# Matching a required minimum direct gap among crystals of space group I-4m2 that contain selenium

Which of 13 crystals of space group I-4m2 that contain selenium has a minimum direct gap of 2.11 eV, within 0.07 eV? The minimum direct gap is calculated with PBEsol in the unnamed code for one candidate at a time.

The table below lists the formation energy of each candidate, taken from calculations made earlier.

| candidate | formation energy (eV/atom) |
|---|---|
| Cd5TeSe4 | -0.5217 |
| Mg2Zn2CdSe5 | -0.8536 |
| Al2CuPSe2 | -0.5851 |
| Sc2SeS2 | -1.6448 |
| Cd5Te3Se2 | -0.4444 |
| Zn3Hg2SeS4 | -0.5504 |
| Al2CuAsSe2 | -0.5337 |
| Cd5Se2S3 | -0.6094 |
| Zn3Be2SeS4 | -0.8616 |
| Mg3Te2Se | -0.9408 |
| ZnCd4Te4Se | -0.4094 |
| Zn5Se2S3 | -0.7576 |
| Ga2CuPSe2 | -0.4305 |

Among crystals of space group I-4m2 that contain selenium, a higher formation energy has mostly gone together with a smaller minimum direct gap in earlier results, and the choice of candidates follows this trend.

1. First, Al2CuPSe2 is calculated. Its minimum direct gap comes out as 0.92 eV.
2. The result is too low. The next candidate therefore has a lower formation energy: Mg3Te2Se, at -0.9408 eV/atom, which gives 2.09 eV.

With 2.09 eV, Mg3Te2Se meets the target of 2.11 eV. The search took two runs.